This entry records the search for the strain along [0001] under uniaxial stress at which the mean nearest-neighbour distance of Zn5SeS4 (R3m) reaches 2.351 Å, within 0.002 Å. Each run is a PET-OMat-S calculation performed in UPET. Calculations are available only at the following settings: -2, -1, 0, +1 and +2 %.

Starting at 0 %, the value obtained is 2.369 Å. So far the result is too high. It is known that stretching a crystal usually moves its atoms apart. The search therefore moves to −1 %, which yields 2.360 Å.

Linear estimation from the two latest results suggests a setting of about −2.0 %. The nearest one available, −2 %, returns 2.352 Å. With 2.352 Å at −2 %, the target is reached. The search required three runs.